For Y2GaInO6 (R3), we search for the pressure that brings the lattice parameter a to 5.5028 Å, accepting any result within 0.0060 Å. All runs use r2SCAN in VASP. Runs are available at 0, 4, 8, 12 and 16 GPa and at no other settings.

We begin at 16 GPa and obtain 5.4206 Å. The value obtained so far is too low. Since pressure usually shortens the lattice parameters, the next run uses 12 GPa, which gives 5.4380 Å. A straight line through the last two runs reaches the target at about -2.9 GPa. The nearest available setting is 0 GPa, which gives 5.5146 Å.

Since the results at 0 GPa and 12 GPa bracket the target, we try 8 GPa, which lies between the two, and get 5.4596 Å. With the target between the values at 0 GPa and 8 GPa, the next setting is 4 GPa, inside that range, and it yields 5.4850 Å. No setting reaches the target of 5.5028 Å. It lies between the results for the neighbouring settings 0 GPa and 4 GPa, but neither is within the tolerance. The closest is 0 GPa, with 5.5146 Å. A straight line between the two results would reach the target at about 1.6 GPa.

The table below lists every run described above, in the order in which it was made.

| pressure (GPa) | a (Å) |
|---|---|
| 16 | 5.4206 |
| 12 | 5.4380 |
| 0 | 5.5146 |
| 8 | 5.4596 |
| 4 | 5.4850 |